The share of Mg replaced by Ba is varied until the transverse speed of sound of MgO (rock salt) lies within 0.20 km/s of 3.28 km/s. The transverse speed of sound is obtained with LDA in Quantum ESPRESSO 7.5. Only the settings 0, 25, 75 and 100 % are available for calculation.

Starting at 25 %, the result is 3.90 km/s. Too high a value results. A second run at 0 % is made to find the direction and gives 6.06 km/s.

The last step went the wrong way. The next run is at 100 %, on the other side, and gives 2.55 km/s. A linear estimate gives about 79 %. The nearest setting that can be used is 75 %. It gives 2.84 km/s. No available setting meets the target of 3.28 km/s within the tolerance. The target falls between the results for 25 % and 75 %, which are adjacent settings. Of these two, 75 % comes closest, with 2.84 km/s. Linear interpolation places the target at about 54 %.